### Which of the crystals of space group R-3c meets a target minimum direct gap

Among 9 crystals of space group R-3c, one with a minimum direct gap of 2.8 eV within 0.2 eV is the goal. We compute the minimum direct gap candidate by candidate with rev-vdW-DF2 in Quantum ESPRESSO. We already know the mean atomic mass of every candidate and list it below.

```
candidate  mean atomic mass (u)
B2Te3                     80.88
N                         14.01
IrTe6I3                  133.85
AlB2N3                    15.10
InB2N3                    29.74
B2S3                      23.56
B2O3                      13.92
IrTe6Cl3                 106.42
ScB2N3                    18.10
```

Earlier results for crystals of space group R-3c show that those with a higher mean atomic mass mostly have a smaller minimum direct gap, and this guides the choice of the next candidate.

The first candidate is ScB2N3, and its minimum direct gap is 1.2 eV.

The value lies below the target, and N, with a lower mean atomic mass of 14.01 u, comes next. The calculation yields 7.1 eV.

The value lies above the target, and AlB2N3, with a higher mean atomic mass of 15.10 u, comes next. The calculation yields 2.9 eV.

This meets the target of 2.8 eV, so this crystal is the one sought.